I searched for the biaxial strain in the (001) plane at which the calculated density of AlInBi2 (P-4m2) equals 6.508 g/cm³ within 0.007 g/cm³. All runs used PET-MAD-S 1.6 in UPET. I could run the calculations only at the following settings: 0, +0.8, +1.6 and +2.4 %.

A first run at 0 % resulted in 6.604 g/cm³. The last result was too high, and because stretching a crystal usually lowers its density, the following run used +0.8 %. It returned 6.557 g/cm³. From a straight line through the previous two runs, I estimated about +1.63 %. The nearest setting available was +1.6 %, where the value came out as 6.511 g/cm³. This falls within the tolerance, and the search was complete.